Selecting among crystals that contain phosphorus by minimum direct gap

The runs below search 16 crystals that contain phosphorus for one with a minimum direct gap of 1.05 eV, within 0.09 eV. Candidates are taken in turn, and each is calculated with PBE+D3 in SIESTA. For each candidate, the volume per atom is already available from earlier calculations and is collected in the table that follows.

```
candidate         volume per atom (Å³)
GaIn2P3 (Cm)                    24.368
Al2GaInP4 (R3m)                 22.127
Ga3SbAsP (Imm2)                 24.652
Al3SbAsP (Imm2)                 24.531
Li3P (P6_3/mmc)                 14.158
AlGa4P5 (I-4)                   20.800
NaPTeSe (P3m1)                  31.716
AlGaInP3 (Cm)                   22.551
B6P (R-3m)                       8.903
AlGa2InP4 (P3m1)                22.130
BP (zinc blende)                11.786
InAgP2O6 (C2)                   12.819
Ga3SbP2 (I-4m2)                 23.549
K4CdP2 (R-3m)                   35.727
Ga3InAsP3 (Amm2)                22.898
Al5As3P2 (R3m)                  22.293
```

For crystals that contain phosphorus, earlier results show that the volume per atom and the minimum direct gap mostly move in opposite directions, with a larger volume per atom usually meaning a smaller minimum direct gap. This pattern guided which candidates were tried.

The search begins with Ga3InAsP3, and the calculation gives 0.80 eV. The result is too low. A crystal with a smaller volume per atom is chosen next, namely AlGa4P5, with 20.800 Å³, and the calculation gives 2.08 eV. From a straight line through the previous two points, the target should correspond to a volume per atom of about 22.488 Å³. The candidate nearest to this is AlGaInP3, with 22.551 Å³, which gives 1.11 eV. This crystal is the one that was looked for, and the search stopped here.